We look for the pressure at which ZrHfCo4Si4 (Cmmm) has a volume per atom of 12.90 Å³, within 0.03 Å³, using PBE calculations in GPAW 26.7.0. Calculations are available only at the following settings: 0, 2.5, 5 and 10 GPa.

At 0 GPa, the result is 13.52 Å³. The value so far is too high. Since pressure lowers the volume per atom, the next run moves to 2.5 GPa, which gives 13.35 Å³. From the last two runs, a linear estimate gives about 9.1 GPa. The closest available setting, 10 GPa, yields 12.89 Å³. With 12.89 Å³ at 10 GPa, the target of 12.90 Å³ is met. The search took three runs.